### Which of the films with (110) faces that contain platinum has the wanted work function

Out of 8 films with (110) faces that contain platinum, we want one whose work function comes to 4.40 eV, with a tolerance of 0.05 eV. The work function is computed with PBEsol in VASP, one candidate after another.

We start from the mean nearest-neighbour distance of each candidate, which earlier calculations provide. The table shows the values.

| candidate | crystal structure | film | mean nearest-neighbour distance (Å) |
|---|---|---|---|
| GaInPt(110) | half-Heusler | 8.7 Å | 2.59 |
| MgScZnPt(110) | – | 9 Å, Mg at the surface | 2.72 |
| CoPt(110) | – | 11 Å, Pt at the surface | 2.56 |
| Al3CoPtIr(110) | P4mm | 4.1 Å | 2.44 |
| Ni2Pt(110) | I4/mmm | 7.5 Å | 2.43 |
| LiMgPtSn(110) | F-43m | 6.8 Å | 2.70 |
| LiMg2Pt(110) | Heusler | 6.8 Å | 2.69 |
| MnCoNiPt(110) | Pmm2 | 4.3 Å | 2.43 |

Within films with (110) faces that contain platinum, earlier results link the two properties. Crystals with a larger mean nearest-neighbour distance mostly have a smaller work function, and we pick the next candidate with this in mind.

1. We start with Ni2Pt(110), which gives 5.29 eV.
2. Too high. We pick GaInPt(110), whose mean nearest-neighbour distance is larger at 2.59 Å, and obtain 4.43 eV.

That matches the target within the tolerance, and the search ends with this crystal.